The target is a band gap of 0.995 eV within 0.060 eV. Candidates are 9 crystals that contain zinc, calculated successively with LDA in GPAW with local orbitals. Structures were relaxed beforehand with PBE. Known values of mean atomic mass for all candidates are given below.

| candidate | mean atomic mass (u) |
|---|---|
| Mg2Zn3CdO6 (Cm) | 37.8 |
| MgZnCdO3 (Cm) | 41.7 |
| ZnBe3O4 (Amm2) | 19.6 |
| ZnGa2Te4 (I-4) | 102.2 |
| MgZn2O3 (Cm) | 33.8 |
| MnZn (CsCl type) | 60.2 |
| Mg2ZnCd3O6 (Cm) | 45.6 |
| MgZn3Pb2S6 (P4/mmm) | 68.9 |
| ZnGa2 (P4/mmm) | 68.3 |

Among crystals that contain zinc, a higher mean atomic mass has mostly gone with a smaller band gap in earlier results, and this guides the search.

First, MnZn is calculated: 0.000 eV.

This is too low, so a crystal with a lower mean atomic mass follows: Mg2Zn3CdO6 (37.8 u), giving 0.989 eV.

This crystal meets the target of 0.995 eV, ending the search after two runs.